Here the target is a band gap of 4.92 eV, within 0.20 eV. There are 10 crystals that contain tantalum to choose from. We work through them one at a time with mTASK in VASP 6.6.1. Structural relaxation was done first, with r2SCAN, not with the method used for the values here. We start from the mean atomic mass, which is known for all candidates:

```
candidate          mean atomic mass (u)
Ca2TaAlO6 (Fm-3m)                  38.4
LiTa2AgO6 (R3)                     57.3
LiTa2AgSe6 (R3)                    95.1
LiTa2AgS6 (R3)                     66.9
LiTaO2 (P6_3/mmc)                  55.0
Ba2TaBiO6 (R-3)                    76.1
Li2TaBiO6 (R3)                     50.0
KTaO2 (P6_3/mmc)                   63.0
Sr2TaAlO6 (Fm-3m)                  47.9
TaVNi4 (Pmmn)                      77.8
```

Earlier results for crystals that contain tantalum show a pattern. Those with a higher mean atomic mass mostly have a smaller band gap. This guides our choice.

1. Start with KTaO2. The calculated band gap is 2.15 eV.
2. A lower mean atomic mass should bring the value up. So we try Ca2TaAlO6, at 38.4 u. The result is 4.93 eV.

This is the crystal we were looking for.